We look for the share of K replaced by Na at which K2Ag4S3 (C2/m) has a lattice parameter b of 4.1609 Å, within 0.0030 Å, using PBEsol calculations in VASP 6.6.1. Calculations are available only at the following settings: 0, 25, 50, 75 and 100 %.

Starting at 75 %, the run gives 4.1260 Å. The value is below the target, but the direction is not yet known, so we try 50 %. This gives 4.1615 Å. That falls within the tolerance, which ends the search. It took two runs in total.